**Which of the crystals that contain tin has the wanted band gap?**

PBEsol calculations in VASP 6.6.1, done one candidate at a time, are used to find which of 13 crystals that contain tin has a band gap within 0.1 eV of 0.7 eV.

The formation energy of each candidate is known from earlier calculations and is listed in the table below.

```
candidate           formation energy (eV/atom)
HfGeSn2O8 (P-4m2)                        -1.86
Zn4SnS6 (Cc)                             -0.51
SiSnPbC (P3m1)                            0.53
BaZrSn2O7 (Imma)                         -2.38
SiSn6O8 (P6_3mc)                         -1.65
SnH5CBr3N2 (Amm2)                        -0.55
Au7Pd2Sn3 (P3m1)                         -0.15
Cd3Au9SnPb2 (R3)                         -0.07
Cs2SnPbCl6 (P4/m)                        -1.52
AuPdSnSb (P3m1)                          -0.34
ZnSnPbS3 (P3m1)                          -0.47
ZrGe2SnO6 (P4/mmm)                       -1.62
SiGe8SnC2 (Cm)                            0.34
```

Among crystals that contain tin, a higher formation energy has mostly gone with a smaller band gap in earlier results. This guides which candidate to try next.

SiSn6O8 is the first candidate. Its result is 1.6 eV. Since the result is above the target, the next candidate should have a higher formation energy. We choose SnH5CBr3N2 (-0.55 eV/atom), which gives 0.8 eV. This crystal therefore meets the target of 0.7 eV, and the search is complete.